**Mean nearest-neighbour distance of Si3Ge (R3m) as a function of biaxial strain in the (0001) plane**

The biaxial strain in the (0001) plane is sought at which the mean nearest-neighbour distance of Si3Ge (R3m) comes to 2.3786 Å, within 0.0020 Å. The mean nearest-neighbour distance is calculated with Tersoff in LAMMPS 22 Jul 2025. The admissible settings are -2, -1, 0, +1 and +2 %, and no others.

At 0 %, the first run gives 2.3640 Å.

It is known that stretching a crystal usually moves its atoms apart. With the value too low, the search moves to +2 %, which gives 2.3799 Å. This is within the tolerance, and the search ends.